The question is which of 9 crystals of space group P6_3/mmc has a density of states near the Fermi level of 0.663 states/eV per atom, within 0.020 states/eV per atom. The density of states near the Fermi level is calculated for one candidate at a time with AM05 in Quantum ESPRESSO 7.5. From earlier calculations, the mean nearest-neighbour distance of the candidates is as follows.

| candidate | mean nearest-neighbour distance (Å) |
|---|---|
| Zr2RuN | 2.387 |
| TaN | 2.207 |
| MoN | 2.143 |
| WN | 2.159 |
| Zr2RuSi | 2.708 |
| Au | 2.865 |
| Zr2RuB | 2.472 |
| TiC | 2.069 |
| Zr2RuC | 2.408 |

Within crystals of space group P6_3/mmc, those with a larger mean nearest-neighbour distance have in earlier results mostly shown a higher density of states near the Fermi level. The next candidate is chosen with this in mind. The first candidate is Zr2RuN, whose density of states near the Fermi level comes out as 0.408 states/eV per atom. This is too low, so a crystal with a larger mean nearest-neighbour distance is taken next: Zr2RuSi, with a mean nearest-neighbour distance of 2.708 Å. It gives 0.748 states/eV per atom. Since the value is too high, the search moves to a smaller mean nearest-neighbour distance and takes Zr2RuB (2.472 Å), which yields 0.850 states/eV per atom. The result for Zr2RuB moved away from the target, contrary to the rule of thumb, so the mean nearest-neighbour distance alone does not determine the outcome. The search continues. Since the value is too high, the search moves to a smaller mean nearest-neighbour distance and takes Zr2RuC (2.408 Å), which yields 0.673 states/eV per atom. The crystal thus meets the target of 0.663 states/eV per atom, and no further candidate is examined.